# Screening crystals of the CsCl type for a wanted elastic constant C12

This search goes through 12 crystals of the CsCl type to find one with an elastic constant C12 of 76.77 GPa, within 6.00 GPa. The elastic constant C12 is calculated for one candidate at a time, using r2SCAN in VASP 6.6.1. From previous calculations, we already know the mean nearest-neighbour distance of every candidate. They are listed below.

| candidate | mean nearest-neighbour distance (Å) |
|---|---|
| ScCu | 2.8083 |
| AlPd | 2.6431 |
| SrHg | 3.4369 |
| ThAs | 3.1618 |
| CaHg | 3.2581 |
| VCr | 2.5064 |
| ScNi | 2.7294 |
| FeCo | 2.4574 |
| GaNi | 2.4916 |
| HfCo | 2.7384 |
| HfCu | 2.7821 |
| BaHg | 3.5996 |

Among crystals of the CsCl type, a larger mean nearest-neighbour distance has mostly gone together with a lower elastic constant C12 in earlier results, which helps guide the choice here.

The first candidate, ScNi, gives 85.87 GPa. That is too high, so we pick a crystal with a larger mean nearest-neighbour distance next: HfCu, whose mean nearest-neighbour distance is 2.7821 Å. It gives 134.53 GPa. HfCu does not follow the rule of thumb: its result moved away from the target. So the mean nearest-neighbour distance is not everything, and we continue. To bring the value down, we choose a crystal with a larger mean nearest-neighbour distance, namely ThAs (3.1618 Å). The result is 69.64 GPa. To bring the value up, we choose a crystal with a smaller mean nearest-neighbour distance, namely ScCu (2.8083 Å). The result is 72.61 GPa. This crystal meets the target of 76.77 GPa within the tolerance, and the search ends.